**Finding the shear strain between [001] and [110] at which MgO (rock salt) has the desired minimum direct gap**

Calculations with r2SCAN+rVV10, run in VASP, are used to find the shear strain between [001] and [110] that gives MgO (rock salt) a minimum direct gap of 5.76 eV within 0.02 eV. Only the settings 0, +2.25, +4.5 and +6.75 % are available for runs.

The initial run at +4.5 % gives a value of 5.55 eV. This is too low. One run does not show which direction to take, so a second run is made at +6.75 %. It gives 5.44 eV. The last two runs, joined by a straight line, point to about +0.2 %. At 0 %, the nearest setting available, the result is 5.75 eV. This agrees with the target of 5.76 eV within the tolerance. The search stops.